# Finding a chosen band gap among crystals that contain oxygen

Which of these 9 crystals that contain oxygen has a band gap of 5.7 eV, within 0.2 eV? The band gap is calculated with HSE06 in VASP, one candidate at a time. Before these calculations, all structures had been relaxed with PBEsol. Each candidate's mean atomic mass is already available, as listed here.

| candidate | structure | mean atomic mass (u) |
|---|---|---|
| TaAlO4 | Pnc2 | 45.32 |
| Sc2GaInO6 | R-3 | 37.04 |
| HfSiSn2O8 | Pmmm | 47.67 |
| Zn2GeSnO6 | R3 | 41.81 |
| GaPO4 | C222_1 | 27.45 |
| Sr2HfTiO6 | P4/mbm | 49.76 |
| LiTaO3 | P4/mbm | 47.18 |
| InCu7O4 | C2/m | 51.97 |
| Sr2CaPbO | P4/mmm | 87.70 |

Earlier results for crystals that contain oxygen show that those with a higher mean atomic mass mostly have a smaller band gap, which helps guide the choice.

A first calculation for HfSiSn2O8 yields a band gap of 3.4 eV. That is below the target. Next comes GaPO4, with a lower mean atomic mass of 27.45 u, and it gives 6.5 eV. From a straight line through the last two points, the target corresponds to a mean atomic mass of roughly 32.67 u. Among the remaining crystals, Sc2GaInO6 with 37.04 u comes closest. It gives 5.1 eV. After three runs, the search ends without a match. The results so far and the rule that guided the search point to a mean atomic mass between 27.45 u and 37.04 u, but none of the untried candidates falls in that range. The closest result was that of Sc2GaInO6, at 5.1 eV.